## Selecting by substitution energy among point defects in crystals that contain nitrogen

My question here is which of 11 point defects in crystals that contain nitrogen reaches a substitution energy of 3.584 eV, with a tolerance of 0.200 eV. I answered it by calculating candidates one after another with MACE-MPA-0+D3(BJ) in MACE. The table below gives the change in volume per atom for each candidate, as obtained in earlier calculations.

```json
[
  {"candidate": "Hf3Si3N8", "crystal structure": "R3", "defect": "Ge-doped, cell of 28 atoms", "change in volume (%)": 4.02},
  {"candidate": "SiGe5N8", "crystal structure": "Pm", "defect": "Bi-doped, cell of 28 atoms", "change in volume (%)": 4.89},
  {"candidate": "ZnN2O6", "crystal structure": "Pa-3", "defect": "Au-doped, cell of 36 atoms", "change in volume (%)": 3.36},
  {"candidate": "Al2In3As4N", "crystal structure": "R3m", "defect": "Pb-doped, cell of 30 atoms", "change in volume (%)": 2.41},
  {"candidate": "Zr2SN2", "crystal structure": "P6_3/mmc", "defect": "As-doped, cell of 30 atoms", "change in volume (%)": 0.82},
  {"candidate": "GaIn5As2N4", "crystal structure": "P31m", "defect": "Se-doped, cell of 36 atoms", "change in volume (%)": 0.33},
  {"candidate": "Al3GaIn2N6", "crystal structure": "P31m", "defect": "Zn-doped, cell of 36 atoms", "change in volume (%)": -1.27},
  {"candidate": "Al3B5N8", "crystal structure": "Cm", "defect": "O-doped, cell of 32 atoms", "change in volume (%)": 0.70},
  {"candidate": "ZnGeN2", "crystal structure": "R3m", "defect": "Ag-doped, cell of 28 atoms", "change in volume (%)": 1.14},
  {"candidate": "Sc2InN3", "crystal structure": "P-3m1", "defect": "C-doped, cell of 24 atoms", "change in volume (%)": 0.99},
  {"candidate": "GaN", "crystal structure": "zinc blende", "defect": "Pb-doped, cell of 54 atoms", "change in volume (%)": 1.86}
]
```

To choose among the candidates, I rely on a trend seen in earlier results for point defects in crystals that contain nitrogen: where the change in volume per atom is larger, the substitution energy is mostly higher as well.

For C-doped Sc2InN3, the first candidate, I obtain 2.859 eV. As the value is too low, I went on to Ag-doped ZnGeN2, whose change in volume per atom of 1.14 % is larger. The calculation gives 2.901 eV. This is too low, so I turned to a crystal with a larger change in volume per atom: Pb-doped GaN, whose change in volume per atom is 1.86 %. It gives 3.721 eV. The search is over: this is the crystal that meets the target of 3.584 eV.